Which of 8 films with (100) faces has a density of states near the Fermi level of 0.25 states/eV per atom, within 0.03 states/eV per atom? We calculate the density of states near the Fermi level with PBEsol in Quantum ESPRESSO, one candidate after another. For each candidate, the mean nearest-neighbour distance is already known from earlier calculations:

```
candidate        crystal structure    film  mean nearest-neighbour distance (Å)
Hf3Ge2(100)                 P4/mbm   7.1 Å                               2.6819
Ca3Au(100)                    Pnma   3.9 Å                               3.0426
VGeO4(100)                    Cmmm  12.7 Å                               1.8278
Nb4V2C3N3(100)                C2/m   9.1 Å                               2.0380
CoNiSi4(100)                  C2/m  12.3 Å                               2.2797
RhRu(100)                       C2  12.6 Å                               2.5861
SrSnP(100)                  P4/nmm   8.6 Å                               2.6216
Zr2Ti2NbN5(100)               C2/m   4.5 Å                               2.0099
```

Among films with (100) faces, a larger mean nearest-neighbour distance mostly goes with a higher density of states near the Fermi level, according to earlier results. The search uses this to pick the next candidate. The first candidate is RhRu(100), and its density of states near the Fermi level comes out as 1.14 states/eV per atom. We continue with VGeO4(100), whose mean nearest-neighbour distance is smaller at 1.8278 Å, because the last result is too high. This yields 0.26 states/eV per atom. The result matches the target within the tolerance, which identifies this crystal as the one sought.